## Search of crystals that contain lithium for a wanted Debye temperature

Among 13 crystals that contain lithium, one with a Debye temperature of 621 K, within 20 K, was to be found. Candidates were calculated one at a time with PBE in Quantum ESPRESSO 7.5. The table below gives the volume per atom for each candidate, as obtained in earlier calculations.

```
candidate  structure  volume per atom (Å³)
Li4HCl3        Pm-3m                 15.63
LiF        rock salt                  8.36
Li2HfN2        P-3m1                 10.03
LiCdPO4          I-4                 13.71
LiBeAs        P4/nmm                 14.51
Li4AgCl5      I4/mmm                 18.68
LiF         wurtzite                 10.31
LiInS         P4/mmm                 22.31
LiBr        wurtzite                 25.66
LiI        rock salt                 27.27
KLi2AgF4         I-4                 14.25
LiScO2         P-6m2                 11.53
CaLiInF6       P-31c                 13.85
```

For crystals that contain lithium, a larger volume per atom has been found in earlier results to go mostly with a lower Debye temperature. The choice was guided by this.

A value of 251 K was obtained for KLi2AgF4, the first candidate. Too low, so the search moved to a smaller volume per atom, choosing LiF (rock salt) at 8.36 Å³. It gave 692 K. The last two results, joined by a straight line, reach the target at a volume per atom of about 9.31 Å³. The candidate nearest to this, Li2HfN2 (10.03 Å³), gave 612 K. The target of 621 K is met within the tolerance, so this crystal is the one that was sought.